Target: a density of states near the Fermi level of 0.63 states/eV per atom, within 0.04 states/eV per atom. Candidates: 15 crystals of space group P-6m2. Each is calculated in turn with revPBE in GPAW 26.7.0. The crystal structures had been relaxed with PBE before these calculations.

The following table gives each candidate with its mean atomic mass, known beforehand.

<table>
<tr><th>candidate</th><th>mean atomic mass (u)</th></tr>
<tr><td>WMoSb2</td><td>131</td></tr>
<tr><td>NaInPCl</td><td>51</td></tr>
<tr><td>AlIn3</td><td>93</td></tr>
<tr><td>InCo2Sb</td><td>89</td></tr>
<tr><td>InAgPCl</td><td>72</td></tr>
<tr><td>Ge3C</td><td>57</td></tr>
<tr><td>InCu2Sb</td><td>91</td></tr>
<tr><td>InAu2Sb</td><td>158</td></tr>
<tr><td>InNi2Sb</td><td>88</td></tr>
<tr><td>Cr2AsP</td><td>52</td></tr>
<tr><td>Fe2CoPd</td><td>69</td></tr>
<tr><td>Cr2BiP</td><td>86</td></tr>
<tr><td>LiInPCl</td><td>47</td></tr>
<tr><td>Fe6SnAs</td><td>66</td></tr>
<tr><td>InCuPCl</td><td>61</td></tr>
</table>

Guide for the search: earlier results for crystals of space group P-6m2. In these, the density of states near the Fermi level is mostly lower where the mean atomic mass is higher.

1. The first calculation is for Cr2BiP. The result is 0.51 states/eV per atom.
2. Too low. The next pick is InAgPCl, whose mean atomic mass is lower, at 72 u. It gives 0.51 states/eV per atom.
3. The result falls short. The search moves to a lower mean atomic mass. The candidate is InCuPCl, at 61 u. The result is 0.56 states/eV per atom.
4. The value lies below the target. So the next candidate should have a lower mean atomic mass. Cr2AsP is chosen, at 52 u. Its result is 0.63 states/eV per atom.

The tolerance is met. This crystal is the result of the search.